This section searches 11 crystals that contain gallium for one with an effective electron mass of 0.12 mₑ. A deviation of 0.02 mₑ is allowed. Each candidate is calculated separately with r2SCAN+D4 in VASP. We begin with known values. The following table gives the minimum direct gap of each candidate from earlier calculations.

| candidate | minimum direct gap (eV) |
|---|---|
| Al2Ga3As5 (R3m) | 1.4 |
| GaBN2 (P-4m2) | 4.0 |
| Al2Ga3N5 (R3m) | 2.8 |
| Ga4TeSeS2 (P3m1) | 0.9 |
| AlGa3SbAs3 (Amm2) | 0.7 |
| Ga2SeS (P6_3mc) | 1.8 |
| Al2GaInSb4 (P-4m2) | 0.9 |
| GaAs (wurtzite) | 1.0 |
| GaN (zinc blende) | 2.2 |
| GaN (wurtzite) | 2.4 |
| GaSb (zinc blende) | 0.5 |

Earlier results for crystals that contain gallium show a trend. Those with a larger minimum direct gap mostly have a larger effective electron mass. We use this to guide the choice. The first crystal to be calculated is Ga4TeSeS2. It gives 0.20 mₑ. The last result is above the target. So I looked for a smaller minimum direct gap. GaSb has a minimum direct gap of 0.5 eV and gives 0.03 mₑ. A linear estimate from the last two results gives a minimum direct gap of about 0.7 eV. The closest remaining candidate is AlGa3SbAs3, at 0.7 eV. Its result is 0.11 mₑ. This crystal meets the target. No further candidates need to be checked.